Using PBEsol in SIESTA 5.4.2, we went through 11 crystals that contain arsenic one candidate at a time, looking for one with a minimum direct gap of 1.0 eV, within 0.1 eV. Structural relaxation was carried out separately, with r2SCAN, ahead of these calculations. For guidance we list the known mean atomic mass of each candidate:

| candidate | structure | mean atomic mass (u) |
|---|---|---|
| Ga8As5P3 | P2 | 64.1 |
| TaAsO4 | P-4m2 | 53.3 |
| Al7As6P | R3m | 47.8 |
| Al7Sb6As | R3m | 71.0 |
| Ga5As3P2 | Imm2 | 63.5 |
| AlGaInAs3 | P3m1 | 72.7 |
| Zn2Si2SbAsP2 | P1 | 55.7 |
| Cd2As2O7 | C2/m | 44.2 |
| Tl3AsSe3 | R3m | 132.1 |
| Ba2TaAsO6 | Fm-3m | 62.7 |
| AlIn7AsP7 | Pm | 70.2 |

In earlier results for crystals that contain arsenic, candidates with a higher mean atomic mass mostly had a smaller minimum direct gap, so we let the mean atomic mass steer the search.

1. We begin with Al7Sb6As, whose minimum direct gap comes out at 0.5 eV.
2. To bring the result up, we pick a crystal with a lower mean atomic mass, namely TaAsO4 (53.3 u), and obtain 1.5 eV.
3. A linear estimate from the two latest results points to a mean atomic mass around 62.1 u, and Ba2TaAsO6 (62.7 u) is the nearest candidate still left. It gives 2.3 eV.
4. The rule of thumb fails for Ba2TaAsO6, whose result moved away from the target. The mean atomic mass is clearly not all that counts, but we keep going. To bring the result down, we pick a crystal with a higher mean atomic mass, namely AlIn7AsP7 (70.2 u), and obtain 0.7 eV.
5. The value lies below the target, so we move to Ga5As3P2, whose lower mean atomic mass of 63.5 u should help. It gives 1.0 eV.

This is within the tolerance of the target value, so this crystal is the one we were looking for, found after five runs.